## Finding the share of Te replaced by Se that gives PbTe (rock salt) the wanted lattice parameter a

The question for PbTe (rock salt) is which share of Te replaced by Se puts its lattice parameter a at 6.1754 Å, allowing 0.0200 Å either way. We find out with PET-MAD-S 1.6 calculations in UPET 0.3.1. Only the settings 0, 25, 50, 75 and 100 % were available for the calculations.

At 0 %, the first calculation gives 6.5496 Å.

With the first run at an extreme setting and its value too high, every remaining setting lies on one side of it. Of these, we take 50 % next, and it gives 6.3827 Å.

The last step went the right way but not far enough, so we go further, to 75 %. It gives 6.2886 Å.

That moved in the right direction, though not far enough. The next run is further on, at 100 %, with 6.1858 Å.

With this result inside the tolerance, we can stop the search.